The aim is to find, among 8 crystals that contain zinc, one with a band gap of 1.3 eV within 0.1 eV. Candidates are calculated one by one using vdW-DF-cx in SIESTA 5.4.2. These calculations start from structures that had already been relaxed with PBEsol.

Below, the candidates are listed together with their mean atomic mass, which is known beforehand.

```json
[
  {"candidate": "NaZnAs (P4/nmm)", "mean atomic mass (u)": 54.4},
  {"candidate": "ZnSnPbS3 (P3m1)", "mean atomic mass (u)": 81.2},
  {"candidate": "Mg3ZnO4 (R-3m)", "mean atomic mass (u)": 25.3},
  {"candidate": "Zn5TeS4 (I-4m2)", "mean atomic mass (u)": 58.3},
  {"candidate": "MgZnO2 (C2/m)", "mean atomic mass (u)": 30.4},
  {"candidate": "Cu2ZnSnSe4 (I-42m)", "mean atomic mass (u)": 78.4},
  {"candidate": "ZnCu6Bi (P-6m2)", "mean atomic mass (u)": 82.0},
  {"candidate": "Mn2ZnO6 (P-31m)", "mean atomic mass (u)": 30.1}
]
```

In earlier results for crystals that contain zinc, crystals whose mean atomic mass is higher mostly have a band gap that is smaller. This trend steers the search.

The first candidate is Mg3ZnO4, with a calculated band gap of 3.4 eV. As the value exceeds the target, a crystal with a higher mean atomic mass is chosen next. This is Zn5TeS4, at 58.3 u, and the result is 1.3 eV. That matches the target within the tolerance, and the search stops.